### Identifying a crystal with the target minimum direct gap among crystals of space group Pm that contain nitrogen

We search 10 crystals of space group Pm that contain nitrogen for a minimum direct gap of 3.46 eV, within 0.10 eV, with one HSE06@PBE calculation in GPAW per candidate. Structural relaxation was carried out beforehand with PBEsol.

The mean atomic mass of each candidate is already known:

| candidate | mean atomic mass (u) |
|---|---|
| Si5GeN8 | 23.22 |
| ZnAl2GeN4 | 31.00 |
| AlGa6InN8 | 42.01 |
| ZnAl2SiN4 | 25.43 |
| Na2PNO6 | 18.70 |
| ZnAl2SnN4 | 36.76 |
| HfSi5N8 | 30.78 |
| Al4Ga3InN8 | 34.00 |
| Ge2SnN4 | 45.71 |
| ZrZnAl2N4 | 33.32 |

Since earlier results for crystals of space group Pm that contain nitrogen show that a higher mean atomic mass mostly goes with a smaller minimum direct gap, the choice follows this trend.

ZnAl2SiN4 comes first and gives 3.96 eV.

Too high. The next candidate has a higher mean atomic mass: HfSi5N8, at 30.78 u, gives 4.45 eV.

Contrary to the rule of thumb, the result moved away from the target with HfSi5N8. Factors other than the mean atomic mass play a role, and we go on. A higher mean atomic mass should lower the result, so ZnAl2SnN4 (36.76 u) is calculated next, giving 2.19 eV.

From the last two results, a straight line suggests a mean atomic mass of about 33.40 u. ZrZnAl2N4, with 33.32 u, is nearest among the rest and gives 3.83 eV.

A straight line through the last two results puts the target at a mean atomic mass of about 34.10 u. Of those left, Al4Ga3InN8 (34.00 u) comes nearest and gives 3.45 eV.

After five runs, Al4Ga3InN8 meets the target with 3.45 eV.